At which pressure does the volume per atom of MoC (P6_3/mmc) reach 9.82 Å³, within 0.01 Å³? We answer this with calculations using LDA in SIESTA 5.4.2. The available settings are 0, 4, 8 and 12 GPa. Values between them cannot be run.

We start at 0 GPa. The result is 10.11 Å³.
At this point the result is too high. It is known that pressure lowers the volume per atom. Applying this, the next setting is 8 GPa, and the run gives 9.91 Å³.
The linear estimate from the last two runs is about 11.6 GPa. At 12 GPa, the nearest available setting, the result is 9.82 Å³.
The value is close enough to the target of 9.82 Å³, so no further run is needed.